We looked for a band gap of 0.587 eV, within 0.100 eV, among 11 crystals of space group P1. One candidate at a time was calculated with r2SCAN in GPAW 26.7.0. Previous calculations give the formation energy of all candidates. They are summarised in the table that follows.

```json
[
  {"candidate": "Si3Ge2Sn3", "formation energy (eV/atom)": 0.2838},
  {"candidate": "Mg2Cd2HgTe2Se3", "formation energy (eV/atom)": -0.8214},
  {"candidate": "Na3AgGe2S6", "formation energy (eV/atom)": -0.8148},
  {"candidate": "ZnCd6HgSe8", "formation energy (eV/atom)": -0.7029},
  {"candidate": "Si5Ge7P16", "formation energy (eV/atom)": 0.0697},
  {"candidate": "AlInCu2SeS3", "formation energy (eV/atom)": -0.7755},
  {"candidate": "Al4In2WO12", "formation energy (eV/atom)": -2.5689},
  {"candidate": "SiGe", "formation energy (eV/atom)": 0.2064},
  {"candidate": "Zn3CdSi2Ge2O12", "formation energy (eV/atom)": -1.8890},
  {"candidate": "CdAg2HgAs2S6", "formation energy (eV/atom)": -0.3066},
  {"candidate": "Zn3CdHg2S6", "formation energy (eV/atom)": -0.7177}
]
```

The search is guided by a trend seen in earlier results for crystals of space group P1. In these, a higher formation energy is mostly accompanied by a smaller band gap.

The first calculation, for ZnCd6HgSe8, gave 0.887 eV.

The last result exceeded the target. We therefore moved to a higher formation energy and calculated Si5Ge7P16 (0.0697 eV/atom), obtaining 0.526 eV.

It is therefore the crystal that was looked for. The search required two runs.